## Finding the right share of Ga replaced by In for a chosen Young's modulus in Ga2TeS2 (I4_1md)

Calculations with PBEsol, run in the unnamed code, are used here to find the share of Ga replaced by In that brings the Young's modulus of Ga2TeS2 (I4_1md) to 39.74 GPa within 0.70 GPa. Not every setting is open to calculation. Runs can be carried out at 25, 50, 75 and 100 % only.

Starting at 75 %, the calculation gives 29.98 GPa. Since the result falls short and one run cannot tell the direction, another run at 100 % is made. The result is 26.14 GPa. Drawing a straight line through the last two results points to roughly 11 %. The closest setting on offer, 25 %, yields 40.23 GPa. That meets the target within the tolerance, so no further runs are needed.

The table that follows gathers every run in this search, from first to last.

| share replaced (%) | Young's modulus (GPa) |
|---|---|
| 75 | 29.98 |
| 100 | 26.14 |
| 25 | 40.23 |